Matching a target minimum direct gap across crystals that contain sodium

This page follows a search among 8 crystals that contain sodium for a minimum direct gap of 3.44 eV, within 0.10 eV. Each candidate gets its own optB88-vdW calculation in VASP 6.6.1. All structures come from a prior relaxation with PBEsol.

The table lists the mean atomic mass of each candidate, which is already known.

```
candidate           mean atomic mass (u)
NaBiTeO (P4/nmm)                    93.9
NaLi2H3 (P-3m1)                      6.6
NaInPI (R3m)                        73.9
KNaSeO4 (P-3m1)                     29.3
CsNaSeO4 (P-3m1)                    42.7
NaSrHfBiO6 (F-43m)                  59.4
RbNaSeO4 (P-3m1)                    35.9
Na4SiCS6 (C2)                       27.0
```

Earlier results for crystals that contain sodium suggest a rule of thumb. If the mean atomic mass is higher, the minimum direct gap is mostly smaller, and this steers the search. The first candidate is KNaSeO4, and its minimum direct gap comes out as 3.65 eV. The result is too high. Next comes CsNaSeO4, whose mean atomic mass is higher at 42.7 u, and it yields 3.51 eV. So this crystal is the one we look for, found after two runs.